The aim is the biaxial strain in the (001) plane giving MgO2 (Pa-3) a minimum optical phonon frequency of 219 cm⁻¹, within 1 cm⁻¹, found by GAM calculations in VASP. Values exist only at -4.5, -3, -1.5 and 0 %, with no intermediate settings.

Run one, at −1.5 %, gives 224 cm⁻¹.

The result exceeds the target, and a single run fixes no direction, so a trial at −3 % is made, giving 220 cm⁻¹. The target of 219 cm⁻¹ is thus met within the tolerance.